The task is to determine the biaxial strain in the (100) plane that brings the mean nearest-neighbour distance of Sn4Se3S5 (Cm) to 2.5739 Å, allowing a deviation of 0.0020 Å. Each run is an LDA calculation in CP2K. Consider only -4.5, -3, -1.5 and 0 %, since runs at any other setting are not possible here.

The run at 0 % returns 2.5873 Å. The value so far is too high. Since stretching a crystal usually moves its atoms apart, the next setting is -1.5 %. It gives 2.5751 Å. The result is within the tolerance of the target value, so no further run is needed. The search took two runs.